Using PBE+D3(BJ) in GPAW, we calculate the formation energy of 11 crystals of space group P2/m in sequence until one reaches -1.05 eV/atom within 0.05 eV/atom.

The table lists each candidate with its known mean atomic mass.

```
candidate    mean atomic mass (u)
ZrHfTa2S8                      74
GaCuBr4                        75
ZrHfTa2Se8                    105
VPTe2Se2                       83
TaSnTe4                       135
NbVSn2Te8                     117
ZrHfTa2Te8                    138
InAgH4O4                       29
YAgH4O4                        26
Bi2Sb2Te5Se                   138
ZrTiN2Cl2                      40
```

Prior data on crystals of space group P2/m link a higher mean atomic mass with a higher formation energy in most cases. This relation directs the search. First, ZrHfTa2Te8 is calculated, yielding -0.57 eV/atom. Too high: the next candidate needs a lower mean atomic mass. ZrHfTa2Se8, at 105 u, yields -1.04 eV/atom. After two runs, ZrHfTa2Se8 satisfies the target with a value of -1.04 eV/atom.